Finding the strain along a shortest lattice vector under uniaxial stress that gives Mo2SeS3 (single layer) a chosen band gap

Using GPAW 26.7.0 with GLLB-SC, runs at several values of the strain along a shortest lattice vector under uniaxial stress are made until the band gap of Mo2SeS3 (single layer) is within 0.010 eV of 2.220 eV. The structures used here come from an earlier relaxation with PBEsol. Runs are available only at the following settings: -2.4, -1.2, 0, +1.2 and +2.4 %.

A first run at 0 % yields 2.370 eV.

The value is above the target, and a single run cannot tell the direction. A second run at +2.4 % gives 2.226 eV.

That falls within the tolerance, which completes the search in two runs.